# Selecting from films that contain tellurium a crystal of given ionisation energy

Which of 12 films that contain tellurium has an ionisation energy of 4.85 eV, within 0.04 eV? Calculations with PBEsol in GPAW answer this, one candidate at a time. The band gap of each candidate is already known from earlier calculations and is listed in the following table.

| candidate | crystal structure | film | band gap (eV) |
|---|---|---|---|
| Ca2TeSe(11-20) | R3m | 9.5 Å | 2.4 |
| InTe(110) | C2/m | 8.3 Å | 0.4 |
| NaInTeSe(100) | C2/m | 12.0 Å | 1.6 |
| Ag2SnTe3(100) | Imm2 | 4.6 Å | 0.6 |
| ZrGeTe4(110) | Cmc2_1 | 3.8 Å | 1.1 |
| Te5Se(100) | C2 | 11.8 Å | 0.5 |
| Ge2SnTe2Se(11-20) | P3m1 | 6.3 Å | 0.3 |
| MgTe(10-10) | P6_3mc | 7.9 Å | 2.1 |
| Pb5Te3Se2(010) | C2/m | 9.5 Å | 0.7 |
| ZnCdTeSe(11-20) | P3m1 | 4.3 Å | 2.4 |
| HgCdTe2(11-20) | P3m1 | 4.6 Å | 1.9 |
| TeSe5(100) | C2 | 15.8 Å | 0.3 |

The candidates are chosen with a rule drawn from earlier results for films that contain tellurium, in which those with a larger band gap have mostly shown a higher ionisation energy. For the first candidate, NaInTeSe(100), the ionisation energy is found to be 5.72 eV. Being too high, this points towards a smaller band gap. The candidate Ge2SnTe2Se(11-20), with a band gap of 0.3 eV, gives 4.64 eV. Joining the last two results by a straight line suggests a band gap of about 0.6 eV for the target. Among the crystals not yet calculated, Ag2SnTe3(100), with 0.6 eV, lies nearest, and its result is 4.82 eV. This is the crystal that was sought, and the search ends here.